Which of 9 crystals that contain antimony has a minimum direct gap of 0.20 eV, to within 0.02 eV? To answer this, the minimum direct gap is calculated with vdW-DF-cx in SIESTA 5.4.2 for one candidate at a time. Relaxation of the crystal structures was carried out in advance with rev-vdW-DF2.

For each candidate, the mean atomic mass is already available and is listed below.

| candidate | structure | mean atomic mass (u) |
|---|---|---|
| ScGe2SbSe5 | P3m1 | 79 |
| GeBi2Sb2I2 | R-3m | 141 |
| ScGe2SbTe5 | P3m1 | 106 |
| Ge2Sb2Te5 | P-3m1 | 114 |
| GeBi2Sb2Te7 | P-3m1 | 136 |
| GeSb4Te7 | P-3m1 | 121 |
| GeBiSbTe4 | R3m | 131 |
| B8SbN7 | Fmm2 | 19 |
| SnBiSbSe4 | R3m | 109 |

Earlier results for crystals that contain antimony show that those with a higher mean atomic mass mostly have a smaller minimum direct gap, and this guides the choice of candidates.

The first calculation, for GeBiSbTe4, gives a minimum direct gap of 0.31 eV.

The result lies above the target. A candidate with a higher mean atomic mass is therefore selected, namely GeBi2Sb2I2, at 141 u, and its calculation yields 0.21 eV.

With this value, the crystal meets the target of 0.20 eV and the search is complete after two runs.